The volume per atom of Zr4HfC2N3 (Cm) as a function of biaxial strain in the (001) plane, with a search for a target value

Here I determine, with PBE calculations in the unnamed plane-wave code, the biaxial strain in the (001) plane at which Zr4HfC2N3 (Cm) has a volume per atom of 12.443 Å³ within 0.020 Å³. The available settings are -2.4, -1.6, -0.8 and 0 %, and I have no runs between them.

Starting at −2.4 %, I get 11.999 Å³. The last result was too low. Since stretching a crystal usually gives it more volume, the target lies toward −1.6 %, and that run gave 12.140 Å³. From a straight line through the last two points, the target should lie at about +0.12 %. The closest setting I can use is 0 %, and it gives 12.430 Å³. This falls within the tolerance, so I ended the search.